# Searching among crystals that contain aluminium for a given volume per atom

The task: find which of 13 crystals that contain aluminium reaches a volume per atom of 13.4 Å³, within 0.5 Å³, calculating one candidate at a time with PBEsol in Quantum ESPRESSO. The candidates and their known mean atomic mass are as follows:

```json
[
  {"candidate": "TiNbAlC", "structure": "R3m", "mean atomic mass (u)": 44.9},
  {"candidate": "AlGa2In2BAs6", "structure": "Cm", "mean atomic mass (u)": 71.4},
  {"candidate": "LiAlSn", "structure": "half-Heusler", "mean atomic mass (u)": 50.9},
  {"candidate": "SrHfAl2O6", "structure": "P4/mmm", "mean atomic mass (u)": 41.6},
  {"candidate": "TiNbAl2", "structure": "Amm2", "mean atomic mass (u)": 48.7},
  {"candidate": "KZr2AlO6", "structure": "P4/mmm", "mean atomic mass (u)": 34.5},
  {"candidate": "YScAl2O6", "structure": "R32", "mean atomic mass (u)": 28.4},
  {"candidate": "Ba2NbAlO6", "structure": "P4/mmm", "mean atomic mass (u)": 49.1},
  {"candidate": "Ti8Al4CN3", "structure": "P-3m1", "mean atomic mass (u)": 34.1},
  {"candidate": "Al3Ga2As3P2", "structure": "R3m", "mean atomic mass (u)": 50.7},
  {"candidate": "Al4GaInAs6", "structure": "P3m1", "mean atomic mass (u)": 61.8},
  {"candidate": "ScAlCdPt", "structure": "F-43m", "mean atomic mass (u)": 94.9},
  {"candidate": "Zn2Al2O5", "structure": "P6_3/mmc", "mean atomic mass (u)": 29.4}
]
```

In earlier results for crystals that contain aluminium, mean atomic mass and volume per atom mostly rise together, a higher mean atomic mass coming with a larger volume per atom. The next candidate is chosen accordingly.

First comes Al4GaInAs6, which gives 23.7 Å³.

This is above the target. A candidate with a lower mean atomic mass should help, and YScAl2O6 has one, at 28.4 u. Its result is 9.7 Å³.

By a straight line through the last two points, the target lies at a mean atomic mass near 37.2 u. The closest candidate left, KZr2AlO6 at 34.5 u, yields 13.3 Å³.

This crystal is the one looked for, found after three runs.